The question is at which biaxial strain in the (001) plane the mean nearest-neighbour distance of AlCuTe2 (I-42d) reaches 2.611 Å, within 0.003 Å. I answered it with calculations using HSE06 in VASP 6.6.1. The available runs are at -3, -1.5, 0, +1.5 and +3 %, and computing at any other setting was not possible.

I began at +1.5 % and got 2.627 Å. Here the physics helps: stretching a crystal usually moves its atoms apart. With the current value too high, the search moves to -1.5 %, giving 2.599 Å.

Linearly, the last two runs point to about -0.2 %. I used 0 %, the nearest setting, and got 2.613 Å. That is within tolerance of the target, so the search stops here.